For Al2InSb3 (P3m1), the pressure is sought at which the minimum direct gap comes to 1.64 eV, within 0.01 eV. Each run is a calculation with HSE06@PBE in GPAW 26.7.0. The structures used here are those obtained from a previous relaxation with PBEsol. The set of settings at which calculations were possible is limited to 0, 1.5, 3 and 4.5 GPa.

The first calculation, at 0 GPa, gives 1.37 eV. A value that is too low at an extreme setting leaves only one direction open. Accordingly, 1.5 GPa was examined next, and it gave 1.55 eV. The value approached the target without reaching it, so the setting is taken further, to 3 GPa, where the result is 1.59 eV. A linear estimate from the last two runs places the target near 4.9 GPa. The closest setting that can be used is 4.5 GPa, and there the value is 1.64 eV. The target is thus reached within the tolerance, and the search ends here.